The question is which share of Cd replaced by Zn gives BaCd (CsCl type) a longitudinal speed of sound of 2.756 km/s, with a tolerance of 0.010 km/s. Runs with PBEsol in Quantum ESPRESSO 7.5 settle it. The calculations cover only the settings 0, 33.3, 66.7 and 100 %.

At 33.3 %, the starting point, the calculation yields 2.815 km/s. This value is too high, and one run does not tell us which way to go, so we add a second run at 66.7 %. It gives 2.907 km/s.

From a linear estimate through the last two points, the target lies at about 12 %. At 0 %, the closest available setting, the calculation gives 2.753 km/s. With this value inside the tolerance, the search stops. It takes three runs in all.